Which strain along [110] under uniaxial stress gives ZrTi2Pb3O9 (P4mm) a minimum direct gap of 2.55 eV within 0.02 eV? Runs with PBE in VASP answer this. Calculations can be run at 0, +1, +2 and +3 % and at no other settings.

The first run, at +3 %, gives 2.37 eV. The first run used the extreme setting, and its value was too low, so only settings on one side remain. Next is +2 %, giving 2.55 eV. That matches 2.55 eV within tolerance, and the search stops here, after two runs.